The task is to find the biaxial strain in the (010) plane that brings the density of CoNi2Pd (Pmm2) to 9.98 g/cm³, within 0.03 g/cm³, with PBEsol calculations in VASP. Runs could be performed at -2.4, -1.2, 0, +1.2 and +2.4 % and at no other settings.

The first run, at 0 %, gives 10.11 g/cm³. Since stretching a crystal usually lowers its density and the present value is too high, +1.2 % is the natural next setting. It yields 9.97 g/cm³. With this value inside the tolerance, no further runs are needed. An interpolation between the runs places exactly 9.98 g/cm³ at about +1.11 %.